### Target density of SiGe2C (Pmm2) by varying the pressure

At which pressure does the density of SiGe2C (Pmm2) reach 4.714 g/cm³, within 0.020 g/cm³? Calculations with PET-MAD-S 1.6 in UPET answer this. Runs are available only at 0, 3, 6, 9 and 12 GPa.

A first calculation at 6 GPa yields 4.840 g/cm³. The value so far is too high. Since pressure raises the density, the next setting is 3 GPa, which gives 4.725 g/cm³. The target, 4.714 g/cm³, is met within tolerance, and the search ends.